## Search over the pressure for a specified lattice parameter c in GaB5Sb3N3 (C2)

At what pressure does the lattice parameter c of GaB5Sb3N3 (C2) reach 8.19 Å, to within 0.06 Å? This is answered with a series of PET-OMAD-S+D3(BJ) calculations in UPET 0.3.1. The workflow supports runs at the following settings only: 0, 1.5, 3 and 6 GPa.

We start at 0 GPa, which gives 9.46 Å.

Because pressure usually shortens the lattice parameters and the current value is too high, the workflow selects 3 GPa as the next setting. It returns 8.79 Å.

A linear estimate from the last two results puts the target at roughly 5.7 GPa, so the next run is at 6 GPa. It gives 8.17 Å.

That is within the tolerance of the target value, and no further runs are needed.